Among 12 crystals of space group I-4m2, we look for one whose longitudinal speed of sound equals 3.478 km/s within 0.100 km/s. VASP 6.6.1 calculates the longitudinal speed of sound at the LDA level for one candidate at a time.

The mean atomic mass is known beforehand for each candidate:

```
candidate    mean atomic mass (u)
Mg2CdHg2S5                     72
Mg2CdHg2Se5                    96
LuTaO4                         70
Mg2CdHg2Te5                   120
TaAlO4                         45
Al3AsP2                        36
Ga3As2P                        65
In3AsP2                        80
Cd3Te2Se                      112
TiSi2C3                        23
HfSiO4                         45
Si2Ge3C                        48
```

For crystals of space group I-4m2, earlier results link a higher mean atomic mass to a lower longitudinal speed of sound in most cases, and the search follows this trend.

1. The first calculation, for Ga3As2P, returns a longitudinal speed of sound of 5.333 km/s.
2. The result exceeds the target. We move to a higher mean atomic mass and take Mg2CdHg2Se5 (96 u), which yields 3.554 km/s.

This crystal meets the target of 3.478 km/s, so the search ends after two runs.